# Screening crystals of space group P4/mmm that contain germanium by elastic constant C44

Which of 9 crystals of space group P4/mmm that contain germanium has an elastic constant C44 of 29.36 GPa, within 0.80 GPa? We calculate the elastic constant C44 one candidate at a time with SevenNet-l3i5 in SevenNet. Earlier calculations give the mean nearest-neighbour distance for each candidate, as the table lists.

| candidate | mean nearest-neighbour distance (Å) |
|---|---|
| VCd2Ge | 2.87 |
| VAl2Ge | 2.75 |
| GeSnTe2 | 3.11 |
| FeGe2 | 2.48 |
| Mg4GeSn | 2.83 |
| Ba2GePbO6 | 2.18 |
| GeSnS2 | 2.83 |
| GeSnSe2 | 2.94 |
| ZrGe2SnO6 | 2.20 |

The search relies on earlier results for crystals of space group P4/mmm that contain germanium, in which a larger mean nearest-neighbour distance mostly comes with a lower elastic constant C44.

For FeGe2, the first candidate, we get 30.99 GPa.

The last value lies above the target, so the next candidate needs a larger mean nearest-neighbour distance. We choose VAl2Ge (2.75 Å), which gives 29.45 GPa.

This crystal is the one the search looks for, so it ends here.